The question here is which strain along [010] under uniaxial stress gives LaTaN2O (Fmmm) a volume per atom of 13.253 Å³, to within 0.020 Å³. Calculations with PET-MAD-S 1.6, run in UPET 0.3.1, are used to answer it. We can perform runs at -2, -1, 0, +1 and +2 %, but at no other settings.

Run 1 is made at 0 %. It gives 13.094 Å³.

The present result is too low, and stretching a crystal usually gives it more volume. This points to +2 % as the next setting. There the value comes out at 13.245 Å³.

The deviation from the target is now within the tolerance. The search therefore ends after two runs.